Volume per atom of Ni2SiGe (Pmn2_1) as a function of strain along [001] under uniaxial stress

This entry tracks a search over strain along [001] under uniaxial stress for Ni2SiGe (Pmn2_1). The target is a volume per atom of 12.427 Å³ within 0.004 Å³, and each run uses PBEsol in VASP 6.6.1. Runs can be done at -0.75, 0, +0.75 and +1.5 % only.

The search starts at 0 %, which gives 12.462 Å³. Current result is too high, and stretching a crystal usually gives it more volume. That points to −0.75 %, which comes out at 12.430 Å³. This meets the tolerance. Search finished.